**Adjusting biaxial strain in the (010) plane to reach a target band gap for Ge3Pb5O8 (Cm)**

This section describes a search for the biaxial strain in the (010) plane at which the calculated band gap of Ge3Pb5O8 (Cm) equals 1.725 eV within 0.005 eV. All runs used HSE06@PBE as implemented in GPAW 26.7.0. Prior to these calculations, the geometries were optimised with rev-vdW-DF2. Runs are available at -3, -2, -1 and 0 % and at no other settings.

The initial setting of 0 % results in 1.768 eV.

Since the first run was made at an extreme setting and the value obtained was too high, the remaining settings all lie on one side. Of these, -1 % is the next, and it gives 1.726 eV. With the target of 1.725 eV now matched within the tolerance, the search ends after two runs.